For 13 aluminium-doped crystals, the question is which one reaches a substitution energy of 2.03 eV within 0.10 eV. One candidate after another is calculated with SevenNet-0, using SevenNet. Known from earlier calculations, the change in volume per atom of the candidates is as follows.

```
candidate,crystal structure,defect,change in volume (%)
Ti9WGe6,Amm2,"Al-doped, cell of 32 atoms",0.3
Ga2SeS2,I4_1md,"Al-doped, cell of 30 atoms",-0.2
Hf4Co7Ge6,Im-3m,"Al-doped, cell of 34 atoms",1.5
Ti,hcp,"Al-doped, cell of 36 atoms",-0.6
HfVSi,P4/nmm,"Al-doped, cell of 24 atoms",1.1
Zn2SiSnO6,R3,"Al-doped, cell of 40 atoms",-1.6
Si3N4,P31c,"Al-doped, cell of 28 atoms",1.6
SiO2,C2/c,"Al-doped, cell of 24 atoms",4.2
Zn3SeS2,R3,"Al-doped, cell of 24 atoms",0.5
CoNi3Si4,Pm,"Al-doped, +2% biaxial strain in the (100) plane, cell of 32 atoms",1.3
SiC,I-4m2,"Al-doped, +0.5% biaxial strain in the (001) plane, cell of 32 atoms",0.6
GaW3,Pm-3n,"Al-doped, cell of 32 atoms",0.0
Ti2SiGe,Pmmm,"Al-doped, −1.2% biaxial strain in the (100) plane, cell of 32 atoms",0.8
```

Guided by earlier results for aluminium-doped crystals, in which a larger change in volume per atom mostly came with a higher substitution energy, the search picks its candidates accordingly.

The first candidate is Al-doped CoNi3Si4, with a calculated substitution energy of 1.12 eV.

Since the result falls short of the target, the next candidate is Al-doped Hf4Co7Ge6, with a larger change in volume per atom of 1.5 %. Its result is −0.03 eV.

For Al-doped Hf4Co7Ge6, the result departs from the target instead of approaching it, so the change in volume per atom alone does not decide the outcome. The search goes on. A larger change in volume per atom is needed after this low result, and Al-doped SiO2, at 4.2 %, is calculated next, giving 2.05 eV.

In total three runs were needed to find the crystal that was looked for.